## Tuning the biaxial strain in the (001) plane to reach a chosen minimum direct gap for Na2ZnSiO4 (Pc)

Task: find the biaxial strain in the (001) plane that gave Na2ZnSiO4 (Pc) a minimum direct gap of 3.75 eV, to within 0.02 eV. The calculations were done with revPBE in SIESTA. The calculations started from structures that had been relaxed with r2SCAN. Only -2.4, -1.2, 0, +1.2 and +2.4 % were open to calculation, so the answer had to be chosen from among these values.

The search started with a run at 0 %, which gave 3.80 eV.
As the first value was too high and its trend unknown, a second run was made at −1.2 %, which gave 3.86 eV.
According to a straight line through the two latest points, the target lay near +1.0 %. A run at +1.2 %, as close to this as possible, gave 3.72 eV.
No setting met the target. The results for 0 % and +1.2 %, two neighbouring settings, bracketed 3.75 eV, but both lay outside the tolerance. The nearest was +1.2 % at 3.72 eV, and linear interpolation between them put the target at roughly +0.8 %.